## Searching among crystals of space group Cmmm for a crystal with a chosen band gap

Target for this search: a band gap of 2.209 eV, within 0.200 eV, among 14 crystals of space group Cmmm. Candidates are calculated in turn with HSE06@PBE in GPAW. The crystal structures used here had been relaxed beforehand with PBEsol.

For all candidates the mean atomic mass is known in advance, as the table shows.

```
candidate    mean atomic mass (u)
Nb2O5                       37.97
KAl2AgF8                    29.41
HfTeO4                      61.68
GeTeO4                      44.04
NaLiTa2O6                   48.78
Mg3CdF8                     28.11
KAl2TlF8                    37.45
HfSiGe2O8                   39.99
Cs2Ge2BrCl5                 66.82
YNbO4                       40.97
Mg2InTlI8                  115.25
ZrSnO4                      45.66
LiAlF4                      18.32
SnTeO4                      51.72
```

Guiding the choice is a rule from earlier results for crystals of space group Cmmm: as mean atomic mass rises, band gap mostly falls.

Starting with LiAlF4, the calculation gives 9.946 eV.

Too high. Next is Cs2Ge2BrCl5, whose mean atomic mass of 66.82 u is higher, with a result of 1.116 eV.

From the last two results, a straight line points to a mean atomic mass of about 60.82 u. Closest to that is HfTeO4, with 61.68 u, which gives 2.252 eV.

Here the result is within the tolerance around the target 2.209 eV, so this is the crystal sought.